Tuning the density of Zr2Al3C4 (P6_3/mmc) by strain along [11-20] under uniaxial stress

At which strain along [11-20] under uniaxial stress does the density of Zr2Al3C4 (P6_3/mmc) reach 4.772 g/cm³, within 0.004 g/cm³? We answer this with MACE-MPA-0 calculations in MACE 0.3.16. Only the settings -2, -1, 0, +1 and +2 % are available for runs.

Starting at -2 % gives 4.797 g/cm³. So far the result is too high. We know that stretching a crystal usually lowers its density. This points to -1 % as the next setting, which gives 4.775 g/cm³. The value is close enough to the target, so the search ends after two runs.